Among 9 films with (110) faces, is there one whose ionisation energy comes to 6.7 eV, within 0.1 eV? The ionisation energy of each candidate is worked out in turn, using SCAN in GPAW. The crystal structures had already been relaxed with r2SCAN before these calculations were made. Earlier calculations already give the band gap of each candidate, as the table below shows.

<table>
<tr><th>candidate</th><th>crystal structure</th><th>film</th><th>band gap (eV)</th></tr>
<tr><td>Li2S(110)</td><td>antifluorite</td><td>22.1 Å</td><td>3.98</td></tr>
<tr><td>BeS(110)</td><td>zinc blende</td><td>20.7 Å</td><td>3.35</td></tr>
<tr><td>AlAs(110)</td><td>zinc blende</td><td>8.0 Å</td><td>1.48</td></tr>
<tr><td>SnPbTe2(110)</td><td>P4/mmm</td><td>9.6 Å</td><td>0.36</td></tr>
<tr><td>AlSb(110)</td><td>–</td><td>9 Å, Sb at the surface</td><td>0.98</td></tr>
<tr><td>GeSnSe2(110)</td><td>Cmc2_1</td><td>12.5 Å</td><td>1.24</td></tr>
<tr><td>Al2SbP(110)</td><td>–</td><td>9 Å, P at the surface</td><td>1.03</td></tr>
<tr><td>Al2SbAs(110)</td><td>–</td><td>9 Å, As at the surface</td><td>1.12</td></tr>
<tr><td>GaSb(110)</td><td>zinc blende</td><td>11.0 Å</td><td>0.50</td></tr>
</table>

Looking at earlier results for films with (110) faces, a larger band gap generally comes with a higher ionisation energy. This trend, limited to films with (110) faces, shapes the search.

First up is AlAs(110): its ionisation energy comes out at 5.6 eV. That is too low, so the next candidate should have a larger band gap: BeS(110), with 3.35 eV. It gives 6.8 eV. This is the crystal being sought, so the search ends here.